Tuning the volume per atom of CoNiW2 (Pmmm) by share of W replaced by Fe

Using MACE with MACE-MPA-0, runs at several values of the share of W replaced by Fe are made until the volume per atom of CoNiW2 (Pmmm) is within 0.05 Å³ of 11.81 Å³. Runs are available only at the following settings: 0, 25, 50 and 75 %.

A first run at 0 % yields 13.24 Å³.
A first run at the edge of the range gave too high a value. There is nothing further out to try, so the search moves inward to 50 %, which yields 11.83 Å³.
The result lies within the tolerance, and the search is finished.